Candidates: 10 sheets that contain selenium. Target electron affinity 4.2 eV ± 0.1 eV. One calculation per candidate, PBE, GPAW 26.7.0. Input structures: relaxed with PBEsol. Known values of band gap from previous calculations, per candidate:

| candidate | band gap (eV) |
|---|---|
| Bi2Se3 | 1.159 |
| HfSn3Se2S6 | 0.604 |
| Zr2Hf2Se5S3 | 0.552 |
| As2Te2Se | 0.852 |
| MgBi2Se4 | 1.010 |
| GeSnSe2S2 | 0.462 |
| HfSn3Se3S5 | 0.441 |
| Bi6Te6SeS2 | 0.912 |
| GaIn2Se3 | 1.712 |
| ZrSn2Se6 | 0.355 |

The choice of candidates relies on earlier results for sheets that contain selenium, in which a larger band gap has mostly come with a smaller electron affinity. The first candidate, Bi2Se3, gives 4.4 eV. Too high, so the search moves to a larger band gap. GaIn2Se3, with 1.712 eV, gives 4.2 eV. This is the crystal sought. Search closed.